Which of the crystals that contain lead has the wanted minimum direct gap?

The goal is a minimum direct gap of 1.4 eV, within 0.1 eV. There are 12 crystals that contain lead to choose from, and each is calculated with PBEsol in GPAW only when needed. The crystal structures were relaxed beforehand with r2SCAN, a different method from the one used for these values.

The following table gives the mean atomic mass, which is known in advance for all candidates:

| candidate | structure | mean atomic mass (u) |
|---|---|---|
| CdPbTe2 | P3m1 | 144 |
| NaLaHfPbO6 | F-43m | 64 |
| TaPb2BiO6 | Pmm2 | 90 |
| SnPbB2O6 | R-3 | 44 |
| HfPbO3 | cubic perovskite | 87 |
| KPbBr3 | Pnma | 97 |
| PbZrO3 | Pbam | 69 |
| Pb3Se2S | Immm | 135 |
| NaPbI3 | cubic perovskite | 122 |
| SrHf2PbO6 | P4/mmm | 75 |
| NaPb2BiO6 | P4mm | 74 |
| MgPb2Te2Se | I4mm | 129 |

Earlier results for crystals that contain lead show that those with a higher mean atomic mass mostly have a smaller minimum direct gap, and this guides the choice.

As a first candidate, TaPb2BiO6 gives 1.6 eV.

With the value above the target, KPbBr3 is chosen for its higher mean atomic mass of 97 u. It yields 3.2 eV.

Contrary to the rule of thumb, the result for KPbBr3 lies further from the target, which shows that mean atomic mass is not all that matters. We carry on. Since the result is too high, we pick a crystal with a higher mean atomic mass, namely CdPbTe2 (144 u), and get 1.3 eV.

So CdPbTe2 is the answer, with 1.3 eV, found after three runs.